## Maximum zone-centre phonon frequency without LO shift among crystals that contain cadmium

For 12 crystals that contain cadmium, the maximum zone-centre phonon frequency without LO shift is calculated successively with PET-OMat-S in UPET until one is found with a value of 487 cm⁻¹, within 20 cm⁻¹.

Previous calculations have established the volume per atom of each candidate, and these values are summarized in the table.

| candidate | structure | volume per atom (Å³) |
|---|---|---|
| CdCu2O3 | P6_3mc | 13.28 |
| CdSe | wurtzite | 29.90 |
| Mg2Cd2Te2SeS | Pmm2 | 30.65 |
| ZnCd5Se4S2 | P3m1 | 27.58 |
| CdSnN2 | P-4m2 | 16.06 |
| Sr2CdTeS6 | I4/m | 25.67 |
| CdGeB2C | Pmn2_1 | 14.18 |
| LiMgCdPd | F-43m | 17.33 |
| CdCu3O4 | P3m1 | 12.81 |
| Be2Cd5S7 | R3m | 22.67 |
| Cd4Te2SeS | R3m | 32.01 |
| CdSnTeSe | R3m | 28.55 |

The choice of candidates rests on earlier findings for crystals that contain cadmium, according to which their volumes per atom and maximum zone-centre phonon frequencies without LO shift mostly vary in opposite directions. For Sr2CdTeS6, the first candidate, the maximum zone-centre phonon frequency without LO shift is found to be 240 cm⁻¹. Because this value is below the target, the next calculation concerns LiMgCdPd, whose volume per atom is smaller, at 17.33 Å³. It returns 331 cm⁻¹. The value lies below the target. The next candidate is therefore CdCu3O4, with a smaller volume per atom of 12.81 Å³, and its calculation yields 484 cm⁻¹. The target is reached with CdCu3O4, at 484 cm⁻¹, after three runs in total.